Worked exercise: using HSE06@PBE in GPAW 26.7.0, determine the thickness of a film with (11-20) faces for which the electron affinity of LiGaO2 (R-3m) equals 3.13 eV to within 0.01 eV. It should be borne in mind that the atomic positions and cell shapes come from a prior relaxation with PBEsol. The calculations can be carried out only at the following settings: 4.4, 5.8, 7.3 and 8.7 Å.

The first run, at 4.4 Å, gives 3.16 eV.

The opening run, at an extreme setting, gave too high a value. That leaves settings on a single side. Next is 5.8 Å, with a result of 3.13 eV.

We are within the tolerance, so the search is complete.